Which of these 13 crystals that contain indium has a mean nearest-neighbour distance of 2.78 Å, within 0.01 Å? We calculate the mean nearest-neighbour distance one candidate at a time, using PET-OMat-S in UPET 0.3.1. The table lists the known mean atomic mass of each candidate.

```
candidate,structure,mean atomic mass (u)
GaIn7Sb7As,Cm,112.54
AlIn3As2P2,R3m,72.90
AlGaIn2As3P,Pm,72.76
In3SbAsP,Cm,95.35
In3AsP2,I-4m2,80.22
In5Bi2Sb3,R3m,135.73
Al3InAsP3,Pmm2,45.45
InCuSn,half-Heusler,99.03
GaInSbP,Pmm2,84.32
Sc6AlIn3N10,Amm2,39.06
Hf4In2BO,P-3m1,121.30
GaIn6SbAs6,R3m,95.00
MgIn2As,Cm,82.22
```

Guide for the choice: among crystals that contain indium, a higher mean atomic mass has mostly come with a larger mean nearest-neighbour distance in earlier results.

First candidate: AlGaIn2As3P. Its mean nearest-neighbour distance is 2.48 Å. The result is below target. We move to a higher mean atomic mass and pick GaIn7Sb7As (112.54 u). Result: 2.78 Å. The target was 2.78 Å. This crystal meets it, so the search stops.